To find the biaxial strain in the (001) plane at which NaH (rock salt) has a strain normal to the plane of −0.53 % within 0.05 %, runs at several settings are calculated with PBEsol in VASP. Calculations are available only at -1, -0.5, +0.5 and +1 %.

The first run, at −0.5 %, gives 0.26 %. The value found up to this point is too high. A crystal that is stretched in a plane usually gets thinner across it, so the search moves to +1 %, where the result is −0.51 %. This meets the target of −0.53 % within the tolerance, which ends the search.